Which share of Ca replaced by Mg gives CaF2 (fluorite) a mean nearest-neighbour distance of 2.1988 Å, to within 0.0100 Å? This is determined by calculations with vdW-DF-cx in SIESTA. The choice of setting is restricted to 0, 25, 50, 75 and 100 %.

A first calculation at 100 % yields 2.1638 Å. The value from the first run, taken at a range limit, is under the target. The search continues on the one open side with 50 %, which gives 2.2403 Å.

A linear estimate from the last two runs puts the target near 77 %. The next run is at 75 %, the closest setting available, and gives 2.2050 Å. This is within the tolerance, and the search ends after three runs.